Out of 11 crystals of space group I4mm that contain germanium, which one has a density of 11.0 g/cm³ (within 0.2 g/cm³)? To find out, we calculated the density for the candidates one after the other, using MACE-MPA-0 in MACE 0.3.16. For every candidate the mean atomic mass is already known, and we list it here.

```
candidate     mean atomic mass (u)
LaCo2SiGe                     71.5
CuGe4Te2Se3                   84.6
ZrPtGe3S7                     60.7
TaW2MoSi6Ge2                  79.9
HfGeN2O                       59.0
WSiGe                         94.9
BaNi2SiGe                     71.1
Ba3HfGeO7                     64.6
VW4Si9Ge                      74.1
ZrTiGe2O6                     38.0
LuCo2SiGe                     78.7
```

Earlier results for crystals of space group I4mm that contain germanium show that those with a higher mean atomic mass mostly have a higher density. We used this to guide which candidate to try.

The first candidate is CuGe4Te2Se3, and its density comes out as 5.9 g/cm³. That falls short of the target. Moving to a higher mean atomic mass, we tried WSiGe at 94.9 u, which gives 10.9 g/cm³. This matches 11.0 g/cm³ within the tolerance, so the search is over.